At which biaxial strain in the (001) plane does CuAu (P4/mmm) reach a basal-plane Drude plasma energy of 8.627 eV, within 0.020 eV? This is answered with PBEsol calculations in the unnamed code. Only the settings 0, +0.5, +1 and +1.5 % are available for calculation.

Run 1 is at 0 % and gives 8.353 eV. At the starting setting, which lies at one end of the range, the value came out too low. All remaining candidates lie on one side of this setting. Of these, +1 % was run next. Its result is 8.629 eV. This result matches the target of 8.627 eV within the tolerance. The search ends here, after two runs.